**Thickness of a film with (11-20) faces needed for a target band gap of Cd2Hg2Te3Se (P3m1)**

Aim: find the thickness of a film with (11-20) faces at which the band gap of Cd2Hg2Te3Se (P3m1) reaches 0.83 eV, within 0.05 eV. Calculations with PBEsol in Quantum ESPRESSO answer this. Only the settings 4.5, 6.8, 9.1 and 11.3 Å can be computed.

First run at 4.5 Å. Result: 1.77 eV. Run 1 was at an end of the available range. The value was too high. The search continues on the one remaining side. Setting 9.1 Å gives 1.04 eV. The value moved toward the target but did not reach it. So the run at 11.3 Å goes further. It gives 0.80 eV. This lies within the tolerance. The search is complete after three runs.